The task is to find, among 13 crystals that contain titanium, a crystal whose formation energy is -0.457 eV/atom, within 0.100 eV/atom. Each candidate is calculated in turn with PBEsol as implemented in Quantum ESPRESSO 7.5. Earlier calculations provide the mean nearest-neighbour distance for every candidate. These values are collected below.

| candidate | structure | mean nearest-neighbour distance (Å) |
|---|---|---|
| Ti3TaW4 | Cmmm | 2.7104 |
| BaSrZrTiO6 | F-43m | 2.1548 |
| Hf2TiN3 | R32 | 2.2065 |
| Ti7CrN8 | P-3m1 | 2.1062 |
| HfTiPb2O6 | R3m | 2.0599 |
| ZrTi2CN2 | P3m1 | 2.1544 |
| BaMgTi2O6 | R3m | 1.9573 |
| TiTaAl2 | P4/mmm | 2.8063 |
| Mg2HfTiO6 | R3 | 1.9617 |
| Ti3CoNi2Si2Ge | Pm | 2.3984 |
| BaTiIr6Si4 | P6/mmm | 2.5346 |
| Ba3TiAl2O8 | Cm | 1.9735 |
| TiWO5 | Pm | 1.8571 |

In crystals that contain titanium, as earlier results show, those with a larger mean nearest-neighbour distance mostly also have a higher formation energy. The search is directed accordingly.

The first candidate is BaMgTi2O6, with a formation energy of -2.965 eV/atom. This is too low, so a crystal with a larger mean nearest-neighbour distance comes next: BaTiIr6Si4, whose mean nearest-neighbour distance is 2.5346 Å. It gives -0.516 eV/atom. This value agrees with the target of -0.457 eV/atom within the tolerance, so this crystal is the one looked for.